Surface energy across films with (10-10) faces: locating a target value

Among 11 films with (10-10) faces, we seek one whose surface energy is 3.49 J/m² within 0.10 J/m², calculating candidates one by one with PET-MAD-S 1.6 in UPET. Earlier calculations give the mean nearest-neighbour distance of each candidate, listed in the table below.

| candidate | crystal structure | film | mean nearest-neighbour distance (Å) |
|---|---|---|---|
| ZrNbC2(10-10) | R-3m | 5.6 Å | 2.07 |
| CuPt(10-10) | R-3m | 3.9 Å | 2.54 |
| Co2NiSi6(10-10) | P-3m1 | 13.0 Å | 2.27 |
| MoGe(10-10) | P6/mmm | 10.9 Å | 2.60 |
| ZrTa2C3(10-10) | P-3m1 | 5.6 Å | 2.02 |
| ThNa2F6(10-10) | P-62m | 20.7 Å | 2.25 |
| InBi(10-10) | NiAs type | 7.2 Å | 3.05 |
| WB2(10-10) | P6_3/mmc | 10.1 Å | 1.90 |
| ZrVN2(10-10) | R-3m | 4.5 Å | 1.95 |
| Pd2Si(10-10) | P-62m | 16.8 Å | 2.44 |
| BN(10-10) | wurtzite | 13.3 Å | 1.52 |

Within films with (10-10) faces, those with a larger mean nearest-neighbour distance have mostly shown a lower surface energy in earlier results, and the selection follows this rule.

1. For Co2NiSi6(10-10), the first candidate, the result is 1.98 J/m².
2. The next candidate, WB2(10-10), has a smaller mean nearest-neighbour distance of 1.90 Å, chosen because the last result was too low. Its result is 3.56 J/m².

This crystal is the one sought, which ends the search after two runs.